The task is to find which of 12 crystals of three elements has a maximum zone-centre phonon frequency without LO shift of 299.9 cm⁻¹, within 20.0 cm⁻¹. We calculate the maximum zone-centre phonon frequency without LO shift one candidate at a time with PBEsol in the unnamed code.

The following table gives the mean atomic mass of every candidate.

| candidate | structure | mean atomic mass (u) |
|---|---|---|
| ScCrH2 | Pmmm | 25 |
| PdPtI4 | Pc | 135 |
| AlAgTe2 | I-42d | 98 |
| GaAuTe2 | I4/mcm | 130 |
| Zn2Sn3S5 | I4/mmm | 65 |
| Ti2Al5Ru | P4/mmm | 41 |
| Ir3Ru3W2 | P-6m2 | 156 |
| NbW2Si6 | C222 | 70 |
| LaIr3Ge2 | P6/mmm | 143 |
| ZrHfC2 | R-3m | 73 |
| Ta2GeSn | P3m1 | 138 |
| HfTiSi | P6_3/mmc | 85 |

For crystals of three elements, earlier results link a higher mean atomic mass to a lower maximum zone-centre phonon frequency without LO shift in most cases, and the search follows this trend.

The search begins with LaIr3Ge2. Its maximum zone-centre phonon frequency without LO shift comes out at 272.3 cm⁻¹. To raise the value, we pick a crystal with a lower mean atomic mass, Ta2GeSn at 138 u. It gives 242.7 cm⁻¹. Contrary to the guiding rule, Ta2GeSn lands further from the target. The mean atomic mass does not decide the outcome alone, and we go on. To raise the value, we pick a crystal with a lower mean atomic mass, GaAuTe2 at 130 u. It gives 194.1 cm⁻¹. Against expectation, GaAuTe2 shifts the result away from the target. We conclude that mean atomic mass alone does not control it and continue. To raise the value, we pick a crystal with a lower mean atomic mass, AlAgTe2 at 98 u. It gives 311.4 cm⁻¹. That value meets the target, which identifies this crystal and ends the search.